**Finding the biaxial strain in the plane normal to [001] at which NaCl (rock salt) reaches a target volume per atom**

Goal: find the biaxial strain in the plane normal to [001] that gives NaCl (rock salt) a volume per atom of 22.65 Å³, to within 0.08 Å³. Method: PBEsol in the unnamed code. The available settings are -2.5, -0.5, 0, +1 and +2 %. No other values can be run.

The search begins at 0 %, where the value is 21.97 Å³. We try +1 % next, because the value is too low and stretching a crystal usually gives it more volume. The run gives 22.32 Å³. A straight line through the last two runs reaches the target at about +1.94 %. The nearest available setting is +2 %. It gives 22.68 Å³. Close enough. The search stops after three runs.